This brief seeks the biaxial strain in the (001) plane that brings the volume per atom of Sn (I4_1/amd) to 26.690 Å³ within 0.070 Å³, using PBEsol in VASP. Runs can be performed only at -1, 0, +1 and +2 %.

At 0 %, the first result is 26.861 Å³.

With the result too high and given that stretching a crystal usually gives it more volume, the search moves to −1 %: 26.488 Å³. Between −1 % and 0 % the result crosses 26.690 Å³, but no available setting gets close enough. The nearer of the two is 0 % (26.861 Å³). A straight-line estimate places the target at about −0.5 %.